## Tuning the volume per atom of MgZn2O3 (I4/mmm) by strain along [001] under uniaxial stress

The aim here is to find the strain along [001] under uniaxial stress at which the volume per atom of MgZn2O3 (I4/mmm) reaches 9.149 Å³, within 0.004 Å³. The calculations use rigid-ion Morse in LAMMPS. Calculations were possible only at -2.25, -1.5, -0.75 and 0 %.

The first run, at 0 %, gives 9.211 Å³. The value so far is too high. Since stretching a crystal usually gives it more volume, the next setting should lie on the side that corrects this, so we try -0.75 %, which gives 9.179 Å³. Going by a straight line through the last two runs, the target lies at about -1.45 %. So the next run is at -1.5 %, the nearest possible setting, which gives 9.150 Å³. That is close enough to the target of 9.149 Å³, and the search stops after three runs.